Calculations with PET-OMAD-S, run in UPET 0.3.1, are used here to find the pressure that brings the lattice parameter c of NiPt2Ge2 (Amm2) to 11.661 Å within 0.007 Å. Not every setting is open to calculation. Runs can be carried out at 0, 2.5, 5 and 7.5 GPa only.

The first run, at 0 GPa, gives 11.803 Å.
The result so far is too high, and physics points the way: pressure usually shortens the lattice parameters. Moving accordingly to 5 GPa gives 11.706 Å.
By a linear estimate from the last two runs, the target lies near 7.3 GPa. The run at 7.5 GPa, the nearest setting available, gives 11.664 Å.
That meets the target: at 7.5 GPa, the value is 11.664 Å, after three runs in all.